The task is to find the biaxial strain in the (001) plane at which the volume per atom of LaHg (CsCl type) reaches 28.437 Å³, within 0.030 Å³, using PBEsol calculations in Quantum ESPRESSO. Only the settings -1.5, 0, +1.5 and +3 % were available for the runs.

Starting at -1.5 %, the calculation gives 28.116 Å³. The value so far is too low. Since stretching a crystal usually gives it more volume, the next setting is 0 %, which gives 28.352 Å³. The direction was right, the distance not. At +1.5 %, further on, the result is 28.519 Å³. Since the target of 28.437 Å³ falls between the results for 0 % and +1.5 %, and no setting lies between these two, no run can meet the tolerance. Setting +1.5 % gives the closest value, 28.519 Å³. Interpolating linearly, the target would be reached at about +0.8 %.

The table that follows gives every run in the sequence in which it was carried out.

<table>
<tr><th>strain (%)</th><th>volume per atom (Å³)</th></tr>
<tr><td>-1.5</td><td>28.116</td></tr>
<tr><td>0</td><td>28.352</td></tr>
<tr><td>1.5</td><td>28.519</td></tr>
</table>